## Finding the pressure that gives Sr3ZrTi2O9 (P4/mmm) a target density

Target: a density of 5.26 g/cm³ for Sr3ZrTi2O9 (P4/mmm), give or take 0.01 g/cm³. The setting to find is the pressure. Calculations are done with PBE in VASP. The available settings are 0, 2, 4 and 8 GPa. There are no runs at any other setting.

The first calculation, at 0 GPa, yields 5.03 g/cm³. Current value: too low. The physics says that pressure raises the density, so the next setting is 2 GPa, and it yields 5.09 g/cm³. A straight line through the last two runs reaches the target at about 7.7 GPa. The nearest available setting is 8 GPa, which gives 5.26 g/cm³. Inside the tolerance. The search finishes after three runs.